Finding the biaxial strain in the (001) plane at which CoNi3Si4 (Pmc2_1) reaches a chosen volume per atom

Calculations with PBEsol in VASP 6.6.1 are used to find out which biaxial strain in the (001) plane brings the volume per atom of CoNi3Si4 (Pmc2_1) to 11.223 Å³, to within 0.030 Å³. It should be kept in mind that runs are possible only at -4.5, -3, -1.5 and 0 %.

The first run, at 0 %, gives 11.715 Å³.

The current result is too high. From physics it is known that stretching a crystal usually gives it more volume. Following this, the next run used -3 % and gave 11.349 Å³.

A straight line through the last two runs reaches the target at about -4.0 %. The nearest setting available is -4.5 %, which gives 11.209 Å³.

This meets the target of 11.223 Å³ within the tolerance, and the search ends.

The table below lists all the runs described above, in the order in which they were made.

\begin{tabular}{lr}
\hline
strain (\%) & volume per atom (Å³) \\
\hline
0 & 11.715 \\
-3 & 11.349 \\
-4.5 & 11.209 \\
\hline
\end{tabular}